Wanted is the biaxial strain in the (0001) plane at which the band gap of WMo3SeS7 (P3m1) comes to 0.25 eV, give or take 0.02 eV. The answer comes from calculations with PBE+D3(BJ) in VASP 6.6.1. The available settings are limited to -1, 0, +1 and +2 %.

A first calculation at 0 % yields 0.56 eV. This is too high. One run does not show which way to go, so a second run follows at +1 %. It gives 0.43 eV.

The linear estimate from the last two runs is about +2.4 %. The next run uses the nearest available setting, +2 %, and gives 0.24 eV. This meets the target of 0.25 eV. The search took three runs.